**Solution sheet: pressure and the lattice parameter a of Li2TaNbO6 (P4/m)**

We look for the pressure that brings the lattice parameter a of Li2TaNbO6 (P4/m) to 5.380 Å. A deviation of 0.004 Å is allowed. The method is PBE, in VASP 6.6.1. Runs are possible only at 0, 1.5, 3 and 6 GPa.

At 0 GPa, the first run gives 5.420 Å. The value so far is too high. We know that pressure usually shortens the lattice parameters. So the next setting is 1.5 GPa. It gives 5.398 Å. The last two runs give a straight line. It reaches the target at about 2.7 GPa. We run at 3 GPa, the nearest setting, and get 5.378 Å. This is within the tolerance of the target value. We stop here after three runs.